### Finding the pressure for a target volume per atom in Ni8SiGe3 (Imm2)

We look for the pressure that brings the volume per atom of Ni8SiGe3 (Imm2) to 11.08 Å³ (tolerance 0.03 Å³), calculating with PBEsol in VASP 6.6.1. Runs are only possible at the settings 0, 3, 6 and 12 GPa.

Starting at 12 GPa, the result is 10.67 Å³. So far the result is too low. It is known that pressure lowers the volume per atom, so 6 GPa is the next setting to try. It gives 10.93 Å³. A linear estimate from the last two points puts the target near 2.5 GPa. We run at 3 GPa, the closest setting, and get 11.08 Å³. This is within the tolerance, so the search ends.